Calculations with PBEsol in VASP were run on 14 crystals that contain lanthanum, one at a time, to find one whose mean nearest-neighbour distance reached 2.1723 Å within 0.0400 Å. Before the runs, the mean atomic mass of all candidates was available, as follows.

| candidate | mean atomic mass (u) |
|---|---|
| La2CdRh2 (P4/mbm) | 119 |
| KLaMg2O4 (P4/mmm) | 36 |
| NaLaTi2S6 (P4/mmm) | 45 |
| LaGe2 (P6/mmm) | 95 |
| LaRh2Si2 (I4/mmm) | 80 |
| LaAl3C3 (P6_3/mmc) | 37 |
| La4Zr2SiO12 (R-3) | 50 |
| LaYGe4 (P6/mmm) | 86 |
| La4Ti3O12 (R-3) | 47 |
| La2MgNi2 (P4/mbm) | 84 |
| LaBr3 (P6_3/m) | 95 |
| LaRu3SiGe (P6_3/mmc) | 90 |
| LaCeMg2 (Heusler) | 82 |
| La2YAg3O6 (C2/m) | 66 |

The next candidate was chosen using earlier results for crystals that contain lanthanum, in which a higher mean atomic mass mostly came with a larger mean nearest-neighbour distance. A first calculation on NaLaTi2S6 gave a mean nearest-neighbour distance of 2.5242 Å. Above target, so the search went to KLaMg2O4, whose mean atomic mass of 36 u is lower. Result: 2.1930 Å. Its result lay within the tolerance, so this was the crystal looked for. The search ended after two runs.